Screening crystals of three elements for a given effective hole mass

I went looking among 13 crystals of three elements for one with an effective hole mass of 0.59 mₑ (tolerance 0.05 mₑ), running GPAW with TASK on one candidate after another. The crystal structures I started from were relaxed with PBEsol. Earlier calculations give the minimum direct gap for each candidate, as follows:

```
candidate         structure  minimum direct gap (eV)
SnSiO4                 Cmmm                     3.92
Ca3SbN                Pm-3m                     1.40
InAlSb2                P3m1                     1.34
AlGaO3                  R3m                     4.71
Ga2CdS4                 I-4                     3.78
AlGa2N3               I-4m2                     3.70
ZnHgSe2                P3m1                     1.01
KLaS2                  R-3m                     4.21
AgHS                 Pmc2_1                     2.48
Na3ClO                Pm-3m                     4.71
LiPbBr3    cubic perovskite                     2.70
Cd6SeS5                P3m1                     2.23
LiHS                 Pmc2_1                     4.95
```

Among crystals of three elements, a larger minimum direct gap has mostly gone with a larger effective hole mass in earlier results. I let that steer which candidate to try.

The first candidate was LiPbBr3. Its effective hole mass is 0.18 mₑ. That was too low. I tried AlGa2N3 next, with a minimum direct gap of 3.70 eV, which is larger, and found 0.50 mₑ. Following a straight line through the last two results, the target lies at a minimum direct gap of about 3.98 eV. The nearest crystal left is SnSiO4 (3.92 eV), and its result was 1.40 mₑ. The result exceeded the target, and a candidate with a smaller minimum direct gap was chosen, Ga2CdS4 at 3.78 eV. This gave 0.57 mₑ. So this one fits, and I did not need to look further.